A transverse speed of sound of 2.49 km/s, within 0.10 km/s, is the target for a search among 10 crystals that contain yttrium. Each candidate is calculated in turn with PET-MAD-S 1.6 in UPET.

Listed below is the volume per atom of every candidate, as known from earlier calculations.

```
candidate            volume per atom (Å³)
YScAlN3 (C2/c)                     11.644
Rb2YTe2F (Cmmm)                    33.365
YSi2 (P6/mmm)                      19.184
LaYB4C4 (P4/m)                     11.010
YSc4N5 (Immm)                      11.973
Cs2YAgCl6 (P4/mmm)                 31.990
Cs2LaYZn2Te6 (C2/m)                37.991
YSb (rock salt)                    29.817
Y2ScInN4 (I-4m2)                   13.399
Y2ScAlGaN5 (Cm)                    11.870
```

The choice is guided by earlier results for crystals that contain yttrium, in which a larger volume per atom mostly came with a lower transverse speed of sound.

The first candidate is YSi2, with a calculated transverse speed of sound of 2.64 km/s. As the last value lies above the target, YSb, with a larger volume per atom of 29.817 Å³, follows. It yields 2.47 km/s. The target of 2.49 km/s is met, so this is the crystal that was looked for.